Finding the biaxial strain in the (001) plane at which La2ScInO6 (P2_1/c) reaches a chosen volume per atom

The aim here is to find the biaxial strain in the (001) plane at which the volume per atom of La2ScInO6 (P2_1/c) reaches 13.32 Å³, within 0.03 Å³. This is done with calculations using PBEsol in the unnamed code. Only a fixed set of settings is available for the runs, namely -2.4, -1.2, 0, +1.2 and +2.4 %.

At +1.2 %, the first calculation gives 13.65 Å³. Because stretching a crystal usually gives it more volume, and the value at this point is too high, it makes sense to move to 0 %. This run gave 13.48 Å³. A linear estimate from the last two runs gives about -1.1 %. The next run is therefore made at -1.2 %, the nearest available setting, and gives 13.32 Å³. The result is within the tolerance, so the search is complete after three runs.